Among 14 films with (111) faces, one with a work function of 4.59 eV, within 0.06 eV, was sought. Candidates were calculated one after another with r2SCAN in the unnamed plane-wave code. Each candidate's mean nearest-neighbour distance, as obtained in earlier calculations, is given in the following table.

| candidate | crystal structure | film | mean nearest-neighbour distance (Å) |
|---|---|---|---|
| CeAl3(111) | Cu3Au type | 19.9 Å | 2.964 |
| YB6(111) | Pm-3m | 9.3 Å | 1.799 |
| W2Mo9(111) | – | 10 Å, W at the surface | 2.584 |
| GdPt3(111) | Cu3Au type | 4.7 Å | 2.804 |
| Cu9Ag6Au5(111) | – | 11 Å, Ag at the surface | 2.613 |
| Rb2SbCl6(111) | Fm-3m | 5.8 Å | 2.720 |
| Cu(111) | fcc | 10.3 Å | 2.515 |
| LiAl3(111) | Cu3Au type | 14.0 Å | 2.788 |
| NiSi2(111) | fluorite | 12.4 Å | 2.306 |
| Th3Y(111) | Cu3Au type | 11.5 Å | 3.463 |
| Cu3Au(111) | Cu3Au type | 6.4 Å | 2.583 |
| LaPd3(111) | Cu3Au type | 9.8 Å | 2.883 |
| Th2Sn3Pb3(111) | – | 11 Å, Sn at the surface | 3.225 |
| YSn3(111) | Cu3Au type | 8.1 Å | 3.174 |

For films with (111) faces, earlier results indicated that the work function was mostly smaller when the mean nearest-neighbour distance was larger. Candidates were picked on that basis. The search began with YSn3(111), which gave 4.08 eV. Too low. A smaller mean nearest-neighbour distance was sought, and GdPt3(111), at 2.804 Å, gave 3.91 eV. GdPt3(111) did not follow the rule of thumb: its result moved away from the target. Factors besides the mean nearest-neighbour distance played a part, and further candidates were calculated. Since the value fell short of the target, NiSi2(111) was chosen for its smaller mean nearest-neighbour distance of 2.306 Å. Its result was 4.62 eV. This was the crystal sought, and the search for 4.59 eV ended after three runs.